Calculations with r2SCAN+D3(BJ) in GPAW determine at which strain along [001] under uniaxial stress the mean nearest-neighbour distance of CaF2 (fluorite) reaches 2.3544 Å, to within 0.0007 Å. No setting other than 0, +1, +2 and +3 % can be run.

Starting at +3 %, the value is 2.3634 Å.
It is known that stretching a crystal usually moves its atoms apart. The value so far is too high, so the search continues with +1 %, which yields 2.3541 Å.
The value falls within the tolerance, and no further runs are needed.